## Finding the biaxial strain in the (001) plane that gives GaInSbAs (Pmm2) a chosen in-plane stress

The in-plane stress of GaInSbAs (Pmm2) should come to -0.979 GPa, within 0.200 GPa. The question is which biaxial strain in the (001) plane achieves this. Runs with PBE in VASP 6.6.1 are used to find out. Settings are fixed in advance. They are -2.4, -1.2, +1.2 and +2.4 %, and runs are possible at these only.

The search starts at -2.4 %. The result is -1.877 GPa. So far the result is too low. Since more stretching needs more tensile stress, the search moves to +1.2 %. That run gives 0.823 GPa.

A linear estimate from the last two runs points to about -1.2 %. The closest setting that can be used is -1.2 %. The result there is -0.898 GPa. That is close enough to -0.979 GPa. No further runs are needed.